Search among crystals that contain nitrogen for a given band gap

The question is which of 12 crystals that contain nitrogen has a band gap of 2.8 eV, within 0.1 eV. I calculate the band gap with PBEsol in Quantum ESPRESSO, one candidate at a time. From earlier calculations I already have the mean nearest-neighbour distance of every candidate. They are listed here.

| candidate | structure | mean nearest-neighbour distance (Å) |
|---|---|---|
| HfNbMoN3 | Imm2 | 2.15 |
| Ge2SiN4 | R3m | 1.87 |
| ScAlIn2N4 | I-4m2 | 2.14 |
| HfTi2C2N | P-3m1 | 2.17 |
| Li4LaNbN4 | P2/m | 2.03 |
| Ti4CN3 | R-3m | 2.11 |
| LaSc3N4 | P-43m | 2.15 |
| ZnAl2GeN4 | Pm | 1.87 |
| GaAlN2 | Pmn2_1 | 1.90 |
| TiSi5N8 | I-4 | 1.75 |
| Sr2SiCN4 | C2/m | 1.70 |
| YSc2InN4 | I-4m2 | 2.24 |

Earlier results for crystals that contain nitrogen show that those with a larger mean nearest-neighbour distance mostly have a smaller band gap. This relation guides the choice among the candidates.

First run: Li4LaNbN4, giving 0.9 eV. Below the target, so next comes TiSi5N8, whose mean nearest-neighbour distance is smaller at 1.75 Å. It gives 2.7 eV. The result meets the target value 2.8 eV, so this is the crystal I was looking for.